## The maximum zone-centre phonon frequency without LO shift of crystals of two elements and the search for a target value

We search 9 crystals of two elements for a maximum zone-centre phonon frequency without LO shift of 264 cm⁻¹, within 20 cm⁻¹, and calculate the maximum zone-centre phonon frequency without LO shift for one candidate at a time with PET-MAD-S 1.6 in UPET.

Before the search, we collect the known mean atomic mass of every candidate in a table.

```json
[
  {"candidate": "Si2C", "structure": "Imm2", "mean atomic mass (u)": 23},
  {"candidate": "ZnNi", "structure": "P4/mmm", "mean atomic mass (u)": 62},
  {"candidate": "KCl", "structure": "rock salt", "mean atomic mass (u)": 37},
  {"candidate": "LuMg", "structure": "CsCl type", "mean atomic mass (u)": 100},
  {"candidate": "Ge3P4", "structure": "P31c", "mean atomic mass (u)": 49},
  {"candidate": "Sc2O3", "structure": "R-3c", "mean atomic mass (u)": 28},
  {"candidate": "PdSb2", "structure": "Pa-3", "mean atomic mass (u)": 117},
  {"candidate": "NbP", "structure": "I4_1md", "mean atomic mass (u)": 62},
  {"candidate": "SiC", "structure": "rock salt", "mean atomic mass (u)": 20}
]
```

For crystals of two elements, earlier results link a higher mean atomic mass to a lower maximum zone-centre phonon frequency without LO shift in most cases, and this guides the choice.

We begin the search with Sc2O3. Its maximum zone-centre phonon frequency without LO shift comes out as 646 cm⁻¹. To bring the result down, we look for a crystal with a higher mean atomic mass. PdSb2, at 117 u, gives 181 cm⁻¹. We fit a straight line to the last two results and obtain a mean atomic mass of about 101 u for the target. The closest remaining candidate, LuMg with 100 u, gives 220 cm⁻¹. This is below the target, so we pick a crystal with a lower mean atomic mass next: ZnNi, with a mean atomic mass of 62 u. It gives 266 cm⁻¹. The search stops here, after four runs, because this crystal meets the target closely enough.